Crystals of space group P-3m1 that contain silicon: finding a match for a target volume per atom

Here we have 12 crystals of space group P-3m1 that contain silicon, and we want the one whose volume per atom is 21.6 Å³, within 0.6 Å³. We'll compute volume per atom candidate by candidate with PBE in SIESTA 5.4.2.

The table below gives the mean atomic mass for all candidates, known in advance.

| candidate | mean atomic mass (u) |
|---|---|
| Nb4Si2CN | 56.73 |
| LiCuSi2B2 | 24.71 |
| ZnCu2SiO4 | 35.57 |
| CaAl2Si2 | 30.04 |
| Si2Sn | 58.29 |
| SrTi2Si2 | 47.90 |
| Si2Ge | 42.93 |
| LiAgSi2B2 | 32.10 |
| LiAuSi2B2 | 46.95 |
| SiSn | 73.40 |
| MgCu2SiO4 | 30.43 |
| SrAl2Si2 | 39.55 |

In crystals of space group P-3m1 that contain silicon, the trend from earlier results is that the volume per atom is mostly larger where the mean atomic mass is higher. We'll let that guide the choice.

1. We begin with SrTi2Si2 and get a volume per atom of 24.1 Å³.
2. Too high. Next is Si2Ge, whose mean atomic mass is lower at 42.93 u, and it gives 21.8 Å³.

That's within the tolerance of the target, so we have found our crystal.